Finding the strain along [100] under uniaxial stress that gives Si3Sn6Pb (Cm) a target density

We look for the strain along [100] under uniaxial stress at which Si3Sn6Pb (Cm) has a density of 5.30 g/cm³, within 0.01 g/cm³, and run SevenNet-l3i5 calculations in SevenNet to find it. The data set contains runs at -4.5, -3, -1.5 and 0 % only.

A first run at 0 % returns 5.27 g/cm³. The current value is too low, and stretching a crystal usually lowers its density. The search therefore continues with -3 %, where it finds 5.32 g/cm³. Drawing a straight line through the last two results, we expect the target at about -1.8 %. The run at -1.5 %, the nearest option, yields 5.30 g/cm³. That matches the target of 5.30 g/cm³ within the tolerance, and the search ends after three runs.